Searching crystals that contain arsenic for a wanted minimum optical phonon frequency

Which of 15 crystals that contain arsenic has a minimum optical phonon frequency of 68 cm⁻¹, within 2 cm⁻¹? We calculate the minimum optical phonon frequency for one candidate at a time with PBEsol+D3(BJ) in SIESTA 5.4.2. Each candidate's mean nearest-neighbour distance has been calculated before, and the values are gathered here.

<table>
<tr><th>candidate</th><th>structure</th><th>mean nearest-neighbour distance (Å)</th></tr>
<tr><td>Al2SbAs</td><td>R3m</td><td>2.507</td></tr>
<tr><td>Cd2AsBr</td><td>P3m1</td><td>2.622</td></tr>
<tr><td>In3Sb2As</td><td>I-4m2</td><td>2.728</td></tr>
<tr><td>Al3As2P</td><td>Imm2</td><td>2.392</td></tr>
<tr><td>Al3Sb2As</td><td>I-4m2</td><td>2.566</td></tr>
<tr><td>AlHgAsSe</td><td>R3m</td><td>2.461</td></tr>
<tr><td>Al2AsP</td><td>R3m</td><td>2.385</td></tr>
<tr><td>In3AsPN</td><td>Imm2</td><td>2.393</td></tr>
<tr><td>AlAs</td><td>wurtzite</td><td>2.450</td></tr>
<tr><td>GaInSbAs</td><td>Pmm2</td><td>2.573</td></tr>
<tr><td>Ga3AsPN</td><td>Imm2</td><td>2.204</td></tr>
<tr><td>AlInSbAs</td><td>P-4m2</td><td>2.589</td></tr>
<tr><td>Ga2AsP</td><td>P3m1</td><td>2.375</td></tr>
<tr><td>ZnHgAsI</td><td>P3m1</td><td>2.583</td></tr>
<tr><td>AlGa2SbAs2</td><td>I-4m2</td><td>2.493</td></tr>
</table>

The choice is guided by earlier results for crystals that contain arsenic: those whose mean nearest-neighbour distance is larger mostly have a minimum optical phonon frequency that is lower.

Starting with Al2SbAs, the calculation gives 53 cm⁻¹. With the result below the target, we try In3AsPN, whose mean nearest-neighbour distance of 2.393 Å is smaller. Its result is 40 cm⁻¹. This moves away from the target despite the rule of thumb, a reminder that the mean nearest-neighbour distance is only a rough guide. We continue with In3AsPN set aside. With the result below the target, we try Ga3AsPN, whose mean nearest-neighbour distance of 2.204 Å is smaller. Its result is 68 cm⁻¹. This is the crystal we were looking for, so the search stops here.